Point defects in crystals that contain indium screened for maximum gap near the Fermi level

We calculate the maximum gap near the Fermi level of 12 point defects in crystals that contain indium one after the other with LDA in VASP, until a value lies within 0.07 eV of 1.08 eV. Values of distance to the site's neighbours from earlier calculations are available for all candidates and are shown in the following table.

```
candidate  crystal structure                                             defect  mean distance to neighbours (Å)
ScInCu2O4              P-3m1                         Sn-doped, cell of 32 atoms                             2.15
In2CdO4               spinel                                             25% Mg                             2.09
Sc2InN3                P-3m1                                            16.7% O                             2.36
Al2InN3               Cmc2_1                         Mg-doped, cell of 24 atoms                             2.04
AlIn3O6                   R3                         Cd-doped, cell of 40 atoms                             2.25
InAlSb2                  R3m                         Cd-doped, cell of 28 atoms                             2.76
GaInTeSe                 R3m  14.3% I, −1.5% biaxial strain in the (0001) plane                             2.80
GaIn2P3                 P3m1                         Hg-doped, cell of 24 atoms                             2.48
Al3InN4                Pm-3m                                            3.12% C                             2.09
AlInO3                   R3c                         Zn-doped, cell of 40 atoms                             2.04
GaInO3                   R3c                          P-doped, cell of 40 atoms                             2.06
ScGaIn4N6               P3m1                         Sn-doped, cell of 36 atoms                             2.07
```

Earlier results for point defects in crystals that contain indium show that those with a larger distance to the site's neighbours mostly have a smaller maximum gap near the Fermi level. This guides the choice of candidates.

For Sn-doped ScGaIn4N6, the first candidate, the maximum gap near the Fermi level comes out at 0.23 eV.

Below target, so the search moves to Zn-doped AlInO3, with a smaller distance to the site's neighbours (2.04 Å), and obtains 2.41 eV.

Above target, so the search moves to P-doped GaInO3, with a larger distance to the site's neighbours (2.06 Å), and obtains 1.17 eV.

With three runs completed, the results and the guiding rule narrow the distance to the site's neighbours of the wanted crystal to the range from 2.06 Å to 2.07 Å. The candidate list contains no untried crystal in this range, so the search ends here. The nearest result was 1.17 eV, for P-doped GaInO3.